**Screening of tantalum vacancies for a target defect formation energy**

Among 11 tantalum vacancies, we seek a crystal whose defect formation energy equals 4.94 eV to within 0.60 eV. Candidates are calculated one after the other with PBEsol, using Quantum ESPRESSO. From earlier calculations, the maximum shift of a host atom of the candidates is as follows.

| candidate | crystal structure | defect | max. shift of a host atom (Å) |
|---|---|---|---|
| HfTaC2 | R-3m | Ta vacancy, cell of 27 atoms | 0.10 |
| Ta2NbIr | Heusler | Ta vacancy, cell of 31 atoms | 0.08 |
| TaVO4 | Cmmm | Ta vacancy, cell of 23 atoms | 0.27 |
| TaS2 | – | Ta vacancy, sheet, cell of 35 atoms | 0.14 |
| TaWN2 | Pmm2 | Ta vacancy, cell of 31 atoms | 0.10 |
| TaAlSiC | R3m | Ta vacancy, cell of 27 atoms | 0.46 |
| YScTa2O8 | P2 | Ta vacancy (site 1 of 2), cell of 23 atoms | 0.86 |
| TiTaNbN3 | Pmm2 | Ta vacancy, cell of 23 atoms | 0.14 |
| Ta4C3 | R3m | Ta vacancy (site 4 of 4), cell of 27 atoms | 0.09 |
| ScTaO4 | Pc | Ta vacancy, cell of 23 atoms | 1.03 |
| LiTaO3 | R3c | Ta vacancy, cell of 39 atoms | 0.71 |

Among tantalum vacancies, a larger maximum shift of a host atom has mostly gone with a higher defect formation energy in earlier results, and the choice is made accordingly. The first calculation, for the Ta vacancy in LiTaO3, yields a defect formation energy of 18.49 eV. Being above the target, the result points to a crystal with a smaller maximum shift of a host atom. For the Ta vacancy in Ta2NbIr, with 0.08 Å, the calculation gives 3.44 eV. This is too low, so a crystal with a larger maximum shift of a host atom is taken next: the Ta vacancy in TaS2, with a maximum shift of a host atom of 0.14 Å. It gives 2.94 eV. Contrary to expectation, the calculation for the Ta vacancy in TaS2 moves the result away from the target. The maximum shift of a host atom is therefore not decisive by itself. The search is continued. Being below the target, the result points to a crystal with a larger maximum shift of a host atom. For the Ta vacancy in TaVO4, with 0.27 Å, the calculation gives 4.43 eV. With this result the search among the crystals is complete, after four runs.